## Target maximum atomic spin moment within a set of crystals of four elements

This report tracks a search among 11 crystals of four elements for a maximum atomic spin moment of 2.56 μB within 0.10 μB, using AM05 in SIESTA, one candidate per run. Structures come from an earlier relaxation with r2SCAN.

The table lists the density of states near the Fermi level of each candidate as obtained in earlier calculations.

```
candidate    structure  DOS within 0.2 eV of the Fermi level (states/eV per atom)
FeRuBi2O6         R-3m                                                        0.4
CrAl2FeCo4        R-3m                                                        0.6
Sr2MnWO6         Fm-3m                                                        0.2
InNi3Cu3Sn        Pmm2                                                        0.8
LaAl2FeO6       P4/mmm                                                        0.1
Nb2CrCN2         P-3m1                                                        0.3
TaRuPb2O6       P4/mmm                                                        0.4
InNi3Pd3Sn        Pmm2                                                        1.2
AlRuBi2O6         R-3m                                                        0.3
Sr2HfFeO6        Fm-3m                                                        0.4
CoNi2Pt3Si3      I-4m2                                                        0.8
```

Earlier results for crystals of four elements show that those with a higher density of states near the Fermi level mostly have a smaller maximum atomic spin moment. This guides the choice.

Starting with InNi3Cu3Sn, we obtain a maximum atomic spin moment of 0.00 μB. Below target. The next candidate, Nb2CrCN2, has a lower density of states near the Fermi level of 0.3 states/eV per atom and gives 2.53 μB. The target of 2.56 μB is met, and the search ends with this crystal.